**Finding the biaxial strain in the (001) plane that gives C (diamond) a wanted volume per atom**

At which biaxial strain in the (001) plane does the volume per atom of C (diamond) reach 5.85 Å³, within 0.02 Å³? We answer this with SCC-DFTB calculations in DFTB+. Only the settings 0, +1.2, +2.4 and +3.6 % are available for runs.

Start with +3.6 %: the result is 5.97 Å³.

So far the result is too high. We know that stretching a crystal usually gives it more volume, so we move to +1.2 % and get 5.74 Å³.

A linear estimate from the last two runs points to about +2.3 %, so we run at +2.4 %, the closest setting, and get 5.85 Å³.

That is close enough to 5.85 Å³, so we stop.

The runs described above appear below in the same order as they were made.

| strain (%) | volume per atom (Å³) |
|---|---|
| 3.6 | 5.97 |
| 1.2 | 5.74 |
| 2.4 | 5.85 |